In this protocol the pressure is varied until the minimum direct gap of AlIn3As3P (Pm), calculated with AM05 in ABINIT 10.8.3, matches 0.288 eV within 0.020 eV. The crystal structures were taken from an earlier relaxation with PBE. Runs are available at 0, 1.5, 3, 4.5 and 6 GPa and at no other setting.

The first run, at 6 GPa, gives 0.637 eV. With the first run placed at the outermost setting and its result above the target, every remaining candidate lies on one side. The next step is 4.5 GPa, and it gives 0.534 eV. From a straight line through the last two points, the target should lie at about 0.9 GPa. The closest setting that can be used is 1.5 GPa, which yields 0.301 eV. The target of 0.288 eV is thus met within the tolerance, which concludes the search.